### Which of the crystals that contain gallium has the wanted effective electron mass

The search covers 8 crystals that contain gallium. The goal is an effective electron mass of 0.16 mₑ, within 0.01 mₑ. Each candidate is calculated in turn with revPBE in SIESTA 5.4.2. The structures were not relaxed with the method used here. They were relaxed with PBE first. Earlier calculations provide the band gap of every candidate. The table shows them.

```
candidate,structure,band gap (eV)
Zn2Ga2O5,P6_3/mmc,1.2
ScAlGa2N4,Pm,2.7
LiGaSe2,Ama2,0.5
Ba2TaGaO6,P4/mmm,1.2
ScAlGa2O6,R3,3.9
AlGaInN3,Cm,1.3
Sc2GaIn2N5,R3m,1.6
Ga3In2AsP4,Imm2,0.9
```

Among crystals that contain gallium, those with a larger band gap mostly have a larger effective electron mass. Earlier results show this. The search uses it.

First comes Ba2TaGaO6, with an effective electron mass of 0.43 mₑ. This is above the target. A candidate with a smaller band gap is needed, and LiGaSe2 (0.5 eV) is chosen. It gives 0.16 mₑ. The target is met by LiGaSe2, with 0.16 mₑ, after two runs.